I look among 15 crystals that contain arsenic for one with a density of 11.038 g/cm³, to within 0.300 g/cm³. Each candidate is calculated in turn with HSE06 in the unnamed plane-wave code.

I already have the mean atomic mass for each of them:

| candidate | structure | mean atomic mass (u) |
|---|---|---|
| MoAs | P6_3/mmc | 85.4 |
| B2AsP | Cm | 31.9 |
| ZnGa2SiAs4 | I-42m | 66.6 |
| Ga4InAs4N | R3m | 70.7 |
| In4AsP3 | P3m1 | 78.4 |
| MgBeSi2As4 | I-4 | 48.6 |
| Ga5As2PN2 | R3m | 55.7 |
| Cu3AsS4 | P-43m | 49.2 |
| W3As4 | I4/mmm | 121.6 |
| Ge2As2O | Cmc2_1 | 62.2 |
| AlB3As2P2 | Fmm2 | 33.9 |
| Al2InSb2As | P3m1 | 81.2 |
| Al2CuAsTe2 | I-4m2 | 74.6 |
| CaCuAs | P6_3/mmc | 59.5 |
| WAs2 | C2/m | 111.2 |

Earlier results for crystals that contain arsenic show that those with a higher mean atomic mass mostly have a higher density. I use this to choose the next candidate. The first crystal I calculate is AlB3As2P2, with a density of 3.848 g/cm³. Since the value is too low, I pick WAs2, whose mean atomic mass is higher at 111.2 u. Result: 11.071 g/cm³. This is the crystal I was looking for, and the search ends after two runs.